We calculate the transverse strain of AlGa3O6 (Cm) with PET-MAD-S 1.6+D3(BJ) in UPET at several values of the strain along [010] under uniaxial stress until it equals 0.220 % within 0.040 %. The calculations can be run at -1.6, -0.8, +0.8 and +1.6 % and at no other setting.

At -1.6 %: 0.387 %. Because a crystal that is stretched in one direction usually shrinks across it, a value that is too high calls for -0.8 %. Result: 0.194 %. The result is close enough to 0.220 %, so the search is complete after two runs. Interpolated, the value 0.220 % itself lies at about -0.908 %.